Films with (11-20) faces screened for a given electron affinity

The task was to find which of 12 films with (11-20) faces had an electron affinity of 4.378 eV, within 0.070 eV. The electron affinity was calculated with PBE in CP2K for one candidate at a time. The table below gives the band gap for each candidate, taken from calculations made earlier.

```
candidate            crystal structure                    film  band gap (eV)
Cd2SeS(11-20)                      R3m                   4.3 Å           2.07
Ga2AsN(11-20)                     P3m1                   5.4 Å           0.51
In2AsP(11-20)                      R3m                   6.4 Å           0.64
Al2Ga3P5(11-20)                    R3m                   5.8 Å           0.56
AlIn2As3(11-20)                   P3m1                   6.4 Å           0.54
SiGe(11-20)                   wurtzite         9.9 Å, H-capped           1.47
ScAlN2(11-20)                     P3m1                   8.3 Å           2.16
AlInTeC(11-20)                     R3m                   7.2 Å           0.67
ZnCd3Te2Se2(11-20)                P3m1                   4.4 Å           2.45
ZnO(11-20)                    wurtzite                   9.9 Å           1.26
Ga5In3Sb2N10(11-20)                  –  8 Å, Sb at the surface           1.36
GaInTe2(11-20)                    R-3m                   8.6 Å           0.15
```

We used a trend seen in earlier results for films with (11-20) faces: a larger band gap mostly went with a smaller electron affinity.

The calculation for the first candidate, Ga5In3Sb2N10(11-20), gave 3.637 eV. The value fell short of the target, so the search turned to a crystal with a smaller band gap, AlInTeC(11-20) at 0.67 eV. The result was 4.178 eV. From the last two results, a linear estimate pointed to a band gap of about 0.41 eV. Among the remaining candidates, Ga2AsN(11-20) was closest, with 0.51 eV, and its result was 4.528 eV. A linear estimate from the last two results placed the target near a band gap of 0.58 eV. The closest remaining candidate was Al2Ga3P5(11-20) (0.56 eV), which gave 5.097 eV. With Al2Ga3P5(11-20), the result moved away from the target although the rule of thumb suggested otherwise, so the band gap was not the only factor at work. The search continued. With the result too high, we chose In2AsP(11-20), whose band gap of 0.64 eV was larger. Its calculation gave 4.373 eV. With this result close enough to 4.378 eV, the search among the crystals was complete.